Search among crystals that contain zinc for a target band gap

Among 10 crystals that contain zinc, a crystal with a band gap of 4.08 eV (tolerance 0.20 eV) is sought. Each candidate is calculated separately with HSE06 in VASP. Structures used in these calculations had been relaxed with PBE.

The mean atomic mass of each candidate is already known and is listed below.

```
candidate	mean atomic mass (u)
Zn2As2O7 (C2/m)	35.7
ZnHg2Te2S (P3m1)	125.6
Ba3Zn2As4 (C2/m)	93.6
K4ZnP2 (R-3m)	40.5
KMg2Zn2AsO3 (Amm2)	37.9
ZnCdSe2 (P-4m2)	83.9
RbKZn2F6 (Fm-3m)	36.9
MgZnO2 (R-3m)	30.4
ZnCdHgTe3 (P3m1)	126.9
ZnCdSn2Sb4 (Aem2)	112.8
```

Earlier results for crystals that contain zinc show that those with a higher mean atomic mass mostly have a smaller band gap. This guides the choice of candidates. Candidate 1: ZnCdHgTe3. Calculated band gap: 0.78 eV. The value is too low. K4ZnP2, with its lower mean atomic mass of 40.5 u, is calculated next and yields 1.58 eV. Below target. Selecting a lower mean atomic mass: MgZnO2, mean atomic mass 30.4 u, result 4.14 eV. This is the crystal that was looked for. No further candidates are examined.